Candidates are taken from 10 films with (100) faces and calculated one by one with the unnamed plane-wave code at the PBE level, until one has a band gap within 0.1 eV of 0.7 eV.

The mean nearest-neighbour distance of each candidate is known from earlier calculations:

| candidate | crystal structure | film | mean nearest-neighbour distance (Å) |
|---|---|---|---|
| NbMo5(100) | P2/m | 11.0 Å | 2.618 |
| ZnCu2PbS4(100) | I-4 | 5.5 Å | 2.294 |
| CdSO4(100) | Pmn2_1 | 6.6 Å | 1.617 |
| Al9As2PN6(100) | – | 10 Å, P at the surface | 1.966 |
| AlIn2SbP2(100) | I4mm | 3.7 Å | 2.457 |
| WMoC(100) | I-4m2 | 6.5 Å | 2.079 |
| BaCdPF(100) | P4/nmm | 8.7 Å | 2.583 |
| MoSiGe(100) | I4mm | 11.5 Å | 2.607 |
| NiRu5(100) | Pmn2_1 | 4.1 Å | 2.458 |
| TiWO5(100) | Pmn2_1 | 9.5 Å | 1.786 |

In earlier results for films with (100) faces, mean nearest-neighbour distance and band gap mostly move in opposite directions: a larger mean nearest-neighbour distance means a smaller band gap. This informs which candidate is tried.

For NiRu5(100), the first candidate, the calculation gives 0.0 eV.

Too low. Next candidate with a smaller mean nearest-neighbour distance: ZnCu2PbS4(100) (2.294 Å), result 0.7 eV.

The result matches 0.7 eV, so this crystal is the one sought. The search ends after two runs.